We want to find, among 9 crystals that contain silicon, one with a volume per atom of 15.81 Å³ (within 0.30 Å³). Each candidate is calculated in turn using PBEsol in VASP 6.6.1. Each candidate's mean atomic mass is known beforehand and shown below.

```json
[
  {"candidate": "ScTaSi2O8 (I-4m2)", "mean atomic mass (u)": 34},
  {"candidate": "TiCo6Si3Ge3 (P3m1)", "mean atomic mass (u)": 54},
  {"candidate": "NbSiSnC (Pmm2)", "mean atomic mass (u)": 63},
  {"candidate": "ZrTi3Si2Ge2 (Pm)", "mean atomic mass (u)": 55},
  {"candidate": "Ag2SiTe3 (Cc)", "mean atomic mass (u)": 104},
  {"candidate": "LiAlSi2O6 (C2/c)", "mean atomic mass (u)": 19},
  {"candidate": "Hf4Ni4Si3Pb (P-43m)", "mean atomic mass (u)": 103},
  {"candidate": "Cu4SiSnO8 (C2/m)", "mean atomic mass (u)": 38},
  {"candidate": "Lu2Si2O7 (P2_1/m)", "mean atomic mass (u)": 47}
]
```

For crystals that contain silicon, earlier results show that those with a higher mean atomic mass mostly have a larger volume per atom. That helps decide which candidate to try next.

1. For the first calculation I took Hf4Ni4Si3Pb. The result is 16.46 Å³.
2. The value is above the target. A crystal with a lower mean atomic mass is needed, so I took ZrTi3Si2Ge2 (mean atomic mass of 55 u), and it gives 15.80 Å³.

That is within tolerance, so this crystal is the answer to the search.